Matching a target longitudinal speed of sound within a set of crystals of space group R3m that contain nitrogen

The aim of this numerical experiment is to find, among 10 crystals of space group R3m that contain nitrogen, one whose longitudinal speed of sound is 9.140 km/s within 0.200 km/s. The longitudinal speed of sound is calculated with PBEsol in Quantum ESPRESSO, one candidate at a time. Earlier calculations provide the volume per atom for every candidate, and these values are collected in the table below.

```
candidate  volume per atom (Å³)
ScAl2InN4                  10.1
YScAl2N4                   10.5
AlBSbN                     14.4
AlBPN                      11.4
ZnGeN2                     11.5
AlBAsN                     12.4
YScN2                      16.0
Al2PN                      14.9
AlBN2                       8.2
B2PN                        8.7
```

Since earlier results for crystals of space group R3m that contain nitrogen show a lower longitudinal speed of sound mostly accompanying a larger volume per atom, this relation serves as a guide in the search.

As the first candidate we take AlBSbN. Its longitudinal speed of sound comes out at 6.218 km/s.

To raise the value toward the target, a crystal with a smaller volume per atom is chosen next: YScAl2N4, at 10.5 Å³, which gives 9.072 km/s.

With this value inside the tolerance, the crystal sought has been found, and the search ends after two runs.